# Finding a crystal with a target mean nearest-neighbour distance among crystals that contain tantalum

Among 15 crystals that contain tantalum, we look for a mean nearest-neighbour distance of 2.77 Å, within 0.03 Å, by computing one candidate at a time with r2SCAN in the unnamed code. We list the known mean atomic mass of the candidates below.

```
candidate    structure  mean atomic mass (u)
Ta2NbC3           Immm                  81.8
Ta3Nb2          I4/mmm                 145.7
TiTaPd2Si4          Pm                  69.2
Rb2KTaNb2O9       P3m1                  48.1
TaRuGe          P4/nmm                 118.2
TaSiC2             R3m                  58.3
Ta2NbWMo2         Cmm2                 138.4
TiTaNbRu3         P4mm                 104.2
TaNbAl6         P4/nmm                  54.5
Ta2Ni           I4/mcm                 140.2
Na2TaNbO6          R-3                  41.6
La2TaNbS8           C2                  67.3
TaB               Cmcm                  95.9
TaMo3            Fm-3m                 117.2
Li2TaPO6           R-3                  32.2
```

For crystals that contain tantalum, a higher mean atomic mass mostly goes with a larger mean nearest-neighbour distance in earlier results. We use this trend to choose the next candidate.

The search begins with TaSiC2, which yields 1.96 Å.

The result lies below the target, which points to Ta3Nb2 with its higher mean atomic mass of 145.7 u. It yields 2.86 Å.

A linear estimate from the last two results places the target near a mean atomic mass of 137.0 u. The nearest remaining candidate, Ta2NbWMo2 with 138.4 u, yields 2.76 Å.

We reach the target with Ta2NbWMo2, at 2.76 Å, after three runs in total.